At which thickness of a film with (10-10) faces does the minimum direct gap of CdSe (wurtzite) reach 1.574 eV, within 0.030 eV? Calculations with r2SCAN+D4 in VASP 6.6.1 answer this. These calculations start from structures relaxed beforehand with r2SCAN. The calculations can be done at 3.7, 7.5, 11.2 and 14.9 Å only.

We start at 14.9 Å. The result is 1.440 eV.

The search started from an extreme setting. That run gave a value that was too low. All remaining settings therefore lie on one side. The next choice was 7.5 Å, which gave 1.731 eV.

The runs at 7.5 Å and 14.9 Å bracket the target. So we try 11.2 Å, which lies between them. The result is 1.556 eV.

This is within the tolerance, and the search ends.